LDA calculations in CP2K, done one candidate at a time, are used to find which of 8 crystals of space group P6_3mc has a minimum direct gap within 0.1 eV of 1.1 eV. The atomic positions and cell shapes had already been relaxed with r2SCAN, not with the method used for these calculations. Each candidate is listed with its mean atomic mass, which is known beforehand.

| candidate | mean atomic mass (u) |
|---|---|
| Al2BN3 | 17.80 |
| CdHClO | 41.22 |
| ZnTe | 96.49 |
| ZnS | 48.72 |
| In2BN3 | 47.08 |
| MgS | 28.18 |
| Sc2BN3 | 23.79 |
| ZrSiC2 | 35.83 |

Among crystals of space group P6_3mc, a higher mean atomic mass has mostly gone with a smaller minimum direct gap in earlier results. This guides which candidate to try next.

1. The first candidate is Al2BN3, and its minimum direct gap comes out as 4.8 eV.
2. The value is too high. ZnTe, whose mean atomic mass is higher at 96.49 u, comes next and gives 1.2 eV.

This matches the target of 1.1 eV within the tolerance, so this crystal is the one we were looking for, found after two runs.